The target is an ionisation energy of 8.123 eV, with a tolerance of 0.100 eV, and the candidates are 14 films with (100) faces. Their ionisation energy is calculated individually with PBEsol in VASP.

The following table lists the candidates together with their mean nearest-neighbour distance, taken from earlier calculations.

| candidate | crystal structure | film | mean nearest-neighbour distance (Å) |
|---|---|---|---|
| Al4InSb4P(100) | I-4 | 14.4 Å | 2.570 |
| MgGeO3(100) | C2/m | 6.2 Å | 1.819 |
| CaLi2SiO4(100) | I-42m | 10.1 Å | 1.794 |
| YAgTe2(100) | P-42_1m | 6.9 Å | 2.804 |
| GaIn4P5(100) | Imm2 | 6.1 Å | 2.458 |
| NaNO2(100) | Imm2 | 3.5 Å | 1.522 |
| Al3SbAs2(100) | Imm2 | 6.2 Å | 2.485 |
| GeSnO4(100) | Cmmm | 6.5 Å | 1.894 |
| Ga3As2P(100) | I-4m2 | 7.9 Å | 2.387 |
| MgCuO2(100) | Pmn2_1 | 6.6 Å | 1.837 |
| Sn3PbO8(100) | Cmmm | 6.8 Å | 2.030 |
| AgBiTeO(100) | P4/nmm | 4.1 Å | 2.406 |
| LaNbSi2O8(100) | I-4m2 | 3.4 Å | 1.727 |
| GaIn2As3(100) | I-4m2 | 4.2 Å | 2.507 |

Earlier results for films with (100) faces show that those with a larger mean nearest-neighbour distance mostly have a lower ionisation energy. This guides the choice of the next candidate.

1. For YAgTe2(100), the first candidate, the calculation gives 5.382 eV.
2. Too low a result calls for a smaller mean nearest-neighbour distance. The candidate GeSnO4(100), at 1.894 Å, gives 8.182 eV.

This crystal is therefore the one sought, and the search ends.